The question is at which biaxial strain in its plane the ionisation energy of CrGeTe3 (single layer) reaches 5.51 eV, within 0.02 eV. Calculations with rSCAN in VASP answer it. All structures had already been relaxed with PBEsol. This is a different method from the one used for the values. Runs can be carried out at 0, +0.8, +1.6 and +3.2 % and at no other settings.

We begin with a run at 0 %. This gives 5.10 eV. The first run was made at a setting at one end of the range, and its value was too low, so only settings on one side remain. The next run therefore uses +0.8 %, which gives 5.21 eV.

A straight line through the two latest runs suggests about +2.98 %. The run is made at +3.2 %, the closest available setting. It gives 5.52 eV. The result falls inside the tolerance. The search is complete.